Which of 14 films that contain magnesium has a work function of 3.78 eV, within 0.06 eV? The work function is calculated for one candidate at a time with PBE in the unnamed code.

From earlier calculations, the mean nearest-neighbour distance values are as follows.

<table>
<tr><th>candidate</th><th>crystal structure</th><th>film</th><th>mean nearest-neighbour distance (Å)</th></tr>
<tr><td>MgAlAu2(10-10)</td><td>P6_3/mmc</td><td>7.6 Å</td><td>2.65</td></tr>
<tr><td>Li2Mg(100)</td><td>Cmcm</td><td>9.8 Å</td><td>2.86</td></tr>
<tr><td>CaMgSb4(010)</td><td>–</td><td>9 Å, Mg at the surface</td><td>2.97</td></tr>
<tr><td>Li2MgZnAg4(10-10)</td><td>R-3m</td><td>3.9 Å</td><td>2.66</td></tr>
<tr><td>Mg2Ag15Pd3(100)</td><td>–</td><td>10 Å, Mg at the surface</td><td>2.86</td></tr>
<tr><td>Mg2ZnCdO4(010)</td><td>Amm2</td><td>4.0 Å</td><td>1.94</td></tr>
<tr><td>MgAl(10-10)</td><td>R-3m</td><td>8.8 Å</td><td>2.87</td></tr>
<tr><td>MgZr3Hf2(11-20)</td><td>–</td><td>10 Å, Mg at the surface</td><td>3.08</td></tr>
<tr><td>LaMg(110)</td><td>CsCl type</td><td>16.8 Å</td><td>3.39</td></tr>
<tr><td>MgCdO2(10-10)</td><td>R-3m</td><td>4.5 Å</td><td>2.02</td></tr>
<tr><td>MgCuO3(0001)</td><td>R-3</td><td>4.6 Å</td><td>1.93</td></tr>
<tr><td>MgAlIn5(100)</td><td>–</td><td>12 Å, Mg at the surface</td><td>3.07</td></tr>
<tr><td>Mg2Ti2GaTlAg2(110)</td><td>–</td><td>10 Å, Ga at the surface</td><td>2.82</td></tr>
<tr><td>Mg2Ti2TlAg2Pb(110)</td><td>–</td><td>10 Å, Pb at the surface</td><td>2.86</td></tr>
</table>

For films that contain magnesium, previous results link a larger mean nearest-neighbour distance to a smaller work function in most cases, which informs the next choice.

Run 1 is MgZr3Hf2(11-20). Its work function is 3.28 eV.

This is too low, so the next candidate has a smaller mean nearest-neighbour distance: MgAlAu2(10-10), with 2.65 Å. It gives 4.34 eV.

Joining the last two results by a straight line, the target corresponds to a mean nearest-neighbour distance near 2.88 Å. Next is MgAl(10-10), at 2.87 Å, giving 3.76 eV.

This is the crystal that was looked for, after three runs.